# Adjusting share of S replaced by O to reach a target electronic permittivity in Lu2S3 (R-3c)

For Lu2S3 (R-3c), the share of S replaced by O is sought at which the electronic permittivity equals 5.4 to within 0.1. The electronic permittivity is calculated with PBEsol using the unnamed plane-wave code. Only the settings 0, 16.7, 66.7, 83.3 and 100 % were available for the calculations.

Starting at 0 %, the calculation yielded 6.7. Because the first run was made at the extreme setting and its result was too high, the search can proceed in one direction only. The run at 16.7 % followed and gave 6.6.

Since the last step did not go far enough, 66.7 % was tried next. The result was 5.4. The result agrees with the target of 5.4 within the tolerance, so no further runs are needed. The search took three runs.